The question is at which biaxial strain in the (001) plane the in-plane stress of Co2NiSi6 (I4/mmm) reaches -2.22 GPa, within 0.40 GPa. We answer it with PET-OMat-S calculations in UPET. We can only run the calculation at a fixed set of settings, namely -2.4, -1.2, +1.2 and +2.4 %.

So first we try +1.2 %. That gives 1.93 GPa.
The current value is too high. It is known that more stretching needs more tensile stress. Following that, the next setting is -1.2 %, with a result of -2.34 GPa.
This is close enough to the target of -2.22 GPa, and we can stop.
Interpolating between the runs, we'd hit exactly -2.22 GPa at about -1.13 %.